Target: a minimum direct gap of 3.47 eV (within 0.20 eV) among 12 crystals of three elements. Candidates are calculated one at a time with SCAN using VASP. All crystal structures are those relaxed with HSE06 before the present runs. For every candidate the mean atomic mass is available beforehand:

| candidate | mean atomic mass (u) |
|---|---|
| Sc2ZnO4 (R3m) | 31.33 |
| K3SbO4 (P-43n) | 37.88 |
| TaZn2N3 (Cmc2_1) | 58.96 |
| GaCuS2 (R-3m) | 49.35 |
| Mg6Se5S (C2/m) | 47.73 |
| NbTlF8 (Amm2) | 44.93 |
| Nb2MoO8 (Cmm2) | 37.25 |
| Ba2HfSe4 (I4/mmm) | 109.86 |
| SiGeO4 (F-43m) | 27.45 |
| HfPb2Se4 (I4/mmm) | 129.82 |
| TiSiO4 (F-43m) | 23.32 |
| NbAgN2 (R-3m) | 57.20 |

The candidates are crystals of three elements. Earlier results for crystals of three elements indicate that a higher mean atomic mass mostly comes with a smaller minimum direct gap, and this guides which candidate is tried.

GaCuS2 comes first and gives 1.59 eV. Below target, so a lower mean atomic mass is needed. TiSiO4, at 23.32 u, gives 4.90 eV. Linear estimate: a mean atomic mass of about 34.57 u. The nearest remaining candidate, Nb2MoO8 (37.25 u), gives 2.15 eV. The last two results, joined by a straight line, point to a mean atomic mass of about 30.56 u. Of the remaining crystals, Sc2ZnO4 (31.33 u) is nearest, with 3.46 eV. The value lies within the tolerance, so this crystal is the answer to the search.